### Search over share of Ti replaced by Hf for a set density in Ti3NiSi4 (Pm)

PBEsol calculations in VASP are used to find the share of Ti replaced by Hf that gives Ti3NiSi4 (Pm) a density of 4.770 g/cm³. A result within 0.200 g/cm³ counts as a match. Calculations can be run at 0, 33.3, 66.7 and 100 % and at no other settings.

At 66.7 %, the first result is 7.830 g/cm³. This is too high. One run does not show which way to go, so a second run is made at 100 %. It gives 9.290 g/cm³.

Wrong direction. The search switches to 0 %. There the value is 4.751 g/cm³. The search ends here, after three runs. The result is within the tolerance. Interpolation between the runs puts an exact value of 4.770 g/cm³ at about 0.4 %.